The aim is to find, among 14 crystals of four elements, a crystal whose minimum direct gap is 3.433 eV to within 0.100 eV. The minimum direct gap was computed with rSCAN in GPAW, one candidate at a time.

For all candidates, the mean atomic mass is already known. The values are given in the following table.

| candidate | structure | mean atomic mass (u) |
|---|---|---|
| Al2InSbAs2 | I-4m2 | 73 |
| ScAl2GaN4 | P3m1 | 28 |
| Ba2MgTeO6 | Fm-3m | 52 |
| YInSi2O7 | C2 | 34 |
| AlGa2InP4 | Pm | 51 |
| AlGaAsP | Pmm2 | 51 |
| AlGa2As2P | I-4m2 | 58 |
| LuYSi2O7 | C2 | 39 |
| Ba2MgWO6 | Fm-3m | 58 |
| GaInCu2O4 | P-3m1 | 47 |
| GaBPN | P3m1 | 31 |
| Mg4SiSnO8 | F-43m | 27 |
| ZrAl2PbO6 | I-42m | 45 |
| MgHgTeSe | R3m | 108 |

For crystals of four elements, earlier results indicate that the minimum direct gap is mostly smaller where the mean atomic mass is higher. The choice of candidates follows this trend. The first candidate is AlGa2InP4, whose minimum direct gap comes out as 1.664 eV. This is too low, so the next candidate should have a lower mean atomic mass. We chose ScAl2GaN4, with a mean atomic mass of 28 u, which gives 3.515 eV. With this result, the crystal is identified after two runs.